### Search among crystals of space group Pmma that contain tin for a given lattice parameter b

Which of 10 crystals of space group Pmma that contain tin has a lattice parameter b of 4.03 Å, within 0.02 Å? Runs with PET-OMat-S in UPET test one candidate at a time.

For every candidate, the mean atomic mass is known in advance. It is listed below.

| candidate | mean atomic mass (u) |
|---|---|
| SiSn | 73.4 |
| CoAuSn2 | 123.3 |
| SnPbTe2 | 145.3 |
| SnC | 65.4 |
| Cu3AuSn4 | 107.8 |
| Ni3AuSn4 | 106.0 |
| GeSn | 95.7 |
| SnPb | 163.0 |
| Si4GeSn | 50.6 |
| CuAuSn2 | 124.5 |

Guide for the search: in earlier results for crystals of space group Pmma that contain tin, the lattice parameter b is mostly larger where the mean atomic mass is higher.

Run 1 is for SnPbTe2. It gives 4.52 Å. Too high. So the next candidate has a lower mean atomic mass. This is GeSn, at 95.7 u. Result: 4.41 Å. The result is too high. Next is a crystal with a lower mean atomic mass: Si4GeSn, with 50.6 u. It gives 4.03 Å. It meets the target of 4.03 Å within the tolerance. The search stops after three runs.